The aim here is to find the thickness of a film with (11-20) faces at which ZnAlPS (R3m) attains a band gap of 1.162 eV, to within 0.040 eV. The answer comes from calculations with LDA, run in GPAW 26.7.0. All structures entered the calculations already relaxed, the relaxation having been done with HSE06. Within this study, a crystal can be computed at 5.7, 9.6, 13.4 and 17.2 Å only.

An initial run is made at 17.2 Å, and it gives 1.852 eV. With the extreme setting of the first run giving too high a result, every remaining candidate lay on a single side of it. Of these, 13.4 Å was tried next, and the calculation returned 1.780 eV.

That moved in the right direction, though not sufficiently. Continuing to 9.6 Å yields 1.758 eV. Direction correct, distance too short: the next run goes on to 5.7 Å and gives 1.143 eV. With this result inside the tolerance, the search is complete after four runs.